We want to find the strain along [001] under uniaxial stress at which Pt6WMo2 (C2/m) has a density of 18.53 g/cm³, give or take 0.01 g/cm³. To find it, we run PET-OMat-S calculations in UPET. The available settings are limited to -2.4, -1.6, -0.8 and 0 %.

We start at -1.6 % and get 18.67 g/cm³. Our current value is too high, and stretching a crystal usually lowers its density. The search therefore moves to -0.8 %, which gives 18.60 g/cm³. A linear estimate from the last two runs points to about 0.00 %. The nearest setting we can use is 0 %, and it gives 18.53 g/cm³. That is within the tolerance, so the search ends here.